Matching a target formation energy within a set of crystals that contain molybdenum

Search among 16 crystals that contain molybdenum for a formation energy of -0.430 eV/atom, within 0.040 eV/atom. Method: rev-vdW-DF2 in Quantum ESPRESSO 7.5, one candidate per run.

Candidates and their known mean atomic mass:

\begin{tabular}{lr}
\hline
candidate & mean atomic mass (u) \\
\hline
TiMoSeS3 (P3m1) & 53.2 \\
Mo3SnTe8 (P-6m2) & 118.9 \\
Mo3SnTe6Se2 (Cm) & 110.8 \\
ReMo3Te3S5 (Pm) & 84.8 \\
WMoTe2S2 (P3m1) & 99.9 \\
VMo3Se8 (Imm2) & 80.9 \\
Nb2MoSnSe8 (Pmm2) & 86.0 \\
Nb2WMoS8 (Pmm2) & 60.2 \\
ZrMoTe4 (P2/m) & 116.3 \\
Nb2WMoSe8 (Imm2) & 91.4 \\
Mo3SnS8 (Pmm2) & 55.3 \\
WMoTeSeS2 (P3m1) & 91.7 \\
TiMo3Te5Se3 (P3m1) & 100.9 \\
Zr2TiMoTe8 (P2/m) & 112.3 \\
MoSnTe4 (P-3m1) & 120.8 \\
ReW2MoS8 (P-6m2) & 75.5 \\
\hline
\end{tabular}

Guide for the choice: in earlier results on crystals that contain molybdenum, those with a higher mean atomic mass mostly had a higher formation energy. The first candidate is Nb2MoSnSe8, with a formation energy of -0.541 eV/atom. Below target. WMoTeSeS2, whose mean atomic mass is higher at 91.7 u, gives -0.653 eV/atom. For WMoTeSeS2 the result moved the wrong way. This shows that mean atomic mass alone does not determine the outcome. The search continues. As the result is too low, Mo3SnTe6Se2 is calculated next, its mean atomic mass of 110.8 u being higher. It yields -0.161 eV/atom. Above target. WMoTe2S2, whose mean atomic mass is lower at 99.9 u, gives -0.483 eV/atom. Linear estimate: target at mean atomic mass ≈ 101.7 u. The closest remaining candidate, TiMo3Te5Se3 at 100.9 u, gives -0.466 eV/atom. This is the crystal that was sought. The search ends.